## Finding the biaxial strain in the plane normal to [001] that gives In2HgTe4 (I-4) its target band gap

For In2HgTe4 (I-4), we are looking for the biaxial strain in the plane normal to [001] that gives a band gap of 0.40 eV within 0.01 eV. Each run is a PBEsol calculation in the unnamed plane-wave code. Only -3, -2.25, -1.5, -0.75 and 0 % are open to us as settings for the runs.

First up is the run at 0 %, which gives 0.50 eV. A value that is too high from the very end of the range narrows things down to one side. Our next run therefore used -1.5 %, and it returned 0.46 eV. Following a straight line through the last two runs, the target should be near -3.75 %. At -3 %, the nearest setting available, we get 0.41 eV. With that inside the tolerance, we can stop. The search used three runs altogether.